Finding the strain along [111] under uniaxial stress that gives MnCoRhGe (F-43m) a chosen uniaxial stress

This section searches for the strain along [111] under uniaxial stress that brings the uniaxial stress of MnCoRhGe (F-43m) to 3.71 GPa, to within 0.50 GPa, using PBEsol calculations in the unnamed plane-wave code. Calculations can be run only at the settings -2, -1, +1 and +2 %, so the answer has to be taken from among these values.

The first run, at -2 %, gives -6.41 GPa.

It is known that more stretching needs more tensile stress. As the value obtained so far is too low, the search moves to +1 %, and the result there is 2.66 GPa.

The last step went the right way but not far enough, so the next run is at +2 %, further on. It gives 5.02 GPa.

The target of 3.71 GPa falls between the results for +1 % and +2 %, which are adjacent settings, and neither result is close enough. Of the two, +1 % comes nearest with 2.66 GPa. Interpolating linearly, the target would be met at roughly +1.4 %.